Searching among crystals that contain gallium for a chosen elastic constant C13

Which of 12 crystals that contain gallium reaches an elastic constant C13 of 51.45 GPa, within 3.00 GPa? We compute candidates one by one using MACE-MPA-0 in MACE 0.3.16. The table lists the formation energy of every candidate, taken from earlier calculations.

| candidate | structure | formation energy (eV/atom) |
|---|---|---|
| YSc2GaN4 | P4/mmm | −1.32 |
| Zn4Al7Ga | R3m | 0.06 |
| AlGaIn2O6 | P-6m2 | −2.15 |
| Al4GaAs3P2 | I-4m2 | −0.50 |
| Ga3CuAs2Se2 | P-4m2 | −0.41 |
| AlGa2Sb2As | P3m1 | −0.23 |
| Sc2Ga3In3O12 | R3 | −2.27 |
| AlGa7P6N2 | R3m | −0.36 |
| Ga4GeSb2Te | I-42m | −0.17 |
| ScGaInSb3 | I4mm | −0.26 |
| Al2Ga4PN5 | P3m1 | −0.60 |
| GaAgHg2Te4 | I-42m | −0.25 |

Earlier results for crystals that contain gallium show that those with a higher formation energy mostly have a lower elastic constant C13. This guides the choice of candidates. We begin the search at YSc2GaN4, which yields 116.64 GPa. We need a lower value and turn to Zn4Al7Ga, with a higher formation energy of 0.06 eV/atom. It returns 40.36 GPa. The linear estimate from the last two results points to a formation energy near −0.14 eV/atom. The closest remaining candidate is Ga4GeSb2Te, at −0.17 eV/atom. Result: 37.83 GPa. The value for Ga4GeSb2Te drifts away from the target. The formation energy guides the search only in part, and we proceed. We need a higher value and turn to Al4GaAs3P2, with a lower formation energy of −0.50 eV/atom. It returns 70.16 GPa. Above target, so a higher formation energy is next: AlGa2Sb2As (−0.23 eV/atom) gives 28.43 GPa. From the last two results, a straight line places the target at a formation energy of about −0.38 eV/atom. AlGa7P6N2, with −0.36 eV/atom, lies closest and yields 51.96 GPa. That matches 51.45 GPa, and the search ends with this crystal after six runs.